The question is which of 15 crystals that contain boron has a Young's modulus of 195 GPa, within 10 GPa. The Young's modulus is calculated for one candidate at a time with PET-MAD-S 1.6+D3(BJ) in UPET 0.3.1. For reference, volume per atom is listed below for all candidates, taken from calculations made earlier.

| candidate | volume per atom (Å³) |
|---|---|
| Al4BSb5 (Imm2) | 26.5 |
| Al2GaBN4 (I-42m) | 9.2 |
| GaBP2 (R3m) | 15.5 |
| BP (R-3m) | 11.5 |
| AlB3P2N2 (P2_1/m) | 13.1 |
| B2PN (Pmc2_1) | 8.6 |
| InBPN (P3m1) | 13.7 |
| AlB5PN5 (Cm) | 11.6 |
| Al10GaBN12 (P1) | 10.0 |
| B6Sb (R-3m) | 10.1 |
| Rb2B2SeS5 (P2_1) | 23.2 |
| GaBN2 (P-6m2) | 12.8 |
| GaB5PN5 (Cm) | 12.0 |
| Al2B3As4P (Cm) | 16.3 |
| InB7N8 (Cm) | 11.6 |

Among crystals that contain boron, a larger volume per atom has mostly been found together with a lower Young's modulus in earlier results. The choice of the next candidate was guided by this.

The first candidate is Rb2B2SeS5, for which 28 GPa is obtained.

With the result below the target, Al2B3As4P is calculated next, as its volume per atom of 16.3 Å³ is smaller. This yields 179 GPa.

The linear estimate from the last two results is a volume per atom of about 15.6 Å³. The remaining candidate nearest to that is GaBP2, at 15.5 Å³, and it gave 200 GPa.

With this, the sought crystal is found, and no further candidates were calculated.